Using MACE-MPA-0 in MACE 0.3.16, we look for the strain along [110] under uniaxial stress that brings the density of Fe9Co7 (Pm-3m) to 8.16 g/cm³, allowing a tolerance of 0.01 g/cm³. No settings other than -2.4, -1.6, -0.8 and 0 % were considered in the runs.

At 0 %, the initial run returns 8.13 g/cm³. The current value is too low, and the physics offers a clear guide here: stretching a crystal usually lowers its density. Following this, the search turns to -1.6 %, where the value is 8.19 g/cm³. The last two runs, joined by a straight line, point to roughly -0.80 %. At -0.8 %, the closest setting available, the value is 8.16 g/cm³. That result is close enough to the target, so no further runs are needed. In total the search took three runs.